This search sought the pressure giving Ni3P2O8 (P2_1/c) a density of 4.397 g/cm³, within 0.020 g/cm³. All runs used SevenNet-l3i5 with SevenNet 0.13.0. Runs were possible only at 0, 3, 6 and 9 GPa.

The search started at 0 GPa, which gave 4.242 g/cm³. The last value came out too low. As pressure raises the density, the appropriate side was clear, and 6 GPa produced 4.513 g/cm³. The last two results, joined by a straight line, pointed to about 3.4 GPa. The nearest setting was 3 GPa, which gave 4.384 g/cm³. The result fell inside the tolerance, so no further runs were made. The search took three runs.